This search looks for the biaxial strain in the (0001) plane that gives ScGaIn2O6 (R3) a band gap of 1.840 eV ± 0.020 eV. The runs are made with LDA in Quantum ESPRESSO. Before these calculations, all crystal structures had been relaxed with PBE. Runs are possible only at -2, -1, 0, +1 and +2 %.

A first calculation at +1 % yields 1.963 eV. The value is too high. A single run gives no direction, so the next try is at −1 %. The result is 2.156 eV. By a straight line through the last two results, the target lies at about +2.3 %. The nearest setting available is +2 %. There the result is 1.843 eV. The result is close enough to the target. No further runs are needed.